**Searching crystals that contain chlorine for the desired effective electron mass**

Among 11 crystals that contain chlorine, the one with an effective electron mass of 0.259 mₑ, within 0.020 mₑ, was sought by calculating one candidate after another with PBE in VASP. Earlier calculations give the band gap of every candidate, and these values are collected in the following table.

| candidate | band gap (eV) |
|---|---|
| Ba3SrCl4F4 (I4mm) | 5.51 |
| Na2HCl (R-3m) | 3.97 |
| NaCuBrCl (R3m) | 1.09 |
| CuAgCl2 (R3m) | 0.32 |
| Mg2PCl (P3m1) | 1.78 |
| CsAu3AsCl (P3m1) | 0.63 |
| Cs2PdCl6 (Fm-3m) | 1.44 |
| CsTlCl3 (Fm-3m) | 1.03 |
| Cs2InBiBrCl5 (I4mm) | 1.40 |
| MgZnCl4 (Cmmm) | 3.30 |
| Na2ZrWCl6 (P-3m1) | 0.38 |

Among crystals that contain chlorine, a larger band gap has mostly gone along with a larger effective electron mass in earlier results, which served as a guide in this search. The search begins with Cs2PdCl6, which gives an effective electron mass of 1.113 mₑ. The value is too high, which points to a crystal with a smaller band gap, and CuAgCl2, whose band gap is 0.32 eV, yields 0.204 mₑ. From a straight line through the last two results, the target should lie at a band gap of about 0.39 eV. Among the remaining crystals, Na2ZrWCl6, at 0.38 eV, is closest and gives 0.100 mₑ. With Na2ZrWCl6, the value moves away from the target rather than toward it, so the band gap cannot be the whole story. The search therefore continues. Since the result lies below the target, the next candidate has a larger band gap. It is Cs2InBiBrCl5, at 1.40 eV, and it gives 0.294 mₑ. A linear estimate based on the last two results suggests a band gap of about 1.22 eV. The nearest remaining candidate is NaCuBrCl, at 1.09 eV, with a result of 0.267 mₑ. That matches 0.259 mₑ within the tolerance, so this crystal is the one being looked for.